Objective: one of 11 crystals of four elements with a density of 7.7 g/cm³, to within 0.2 g/cm³. Method: MACE-MPA-0 in MACE, one candidate per run. Known values of mean atomic mass for all candidates are as follows.

| candidate | structure | mean atomic mass (u) |
|---|---|---|
| ZrHfTi4N6 | Cm | 45.44 |
| Lu2Si3N4O3 | P-42_1m | 44.85 |
| Li2TiMoO6 | R3 | 25.37 |
| LaAgSO | P3m1 | 73.71 |
| MgSc2ZrO6 | P2_1/c | 30.14 |
| CaNiPCl | I-4m2 | 41.30 |
| Al5InAs2P4 | Cm | 43.62 |
| YScNb2O8 | P1 | 37.31 |
| YScAl2O6 | I-42m | 28.38 |
| VZn4AlO8 | P2/m | 33.39 |
| IrRu2MoO8 | Pm | 51.53 |

The selection is guided by earlier results for crystals of four elements: in these, mean atomic mass and density mostly increase together. The first calculation, for MgSc2ZrO6, yields 4.4 g/cm³. The value falls short of the target. IrRu2MoO8, whose mean atomic mass is higher at 51.53 u, is calculated next. It gives 7.6 g/cm³. The crystal therefore matches the target of 7.7 g/cm³ within tolerance, after two runs.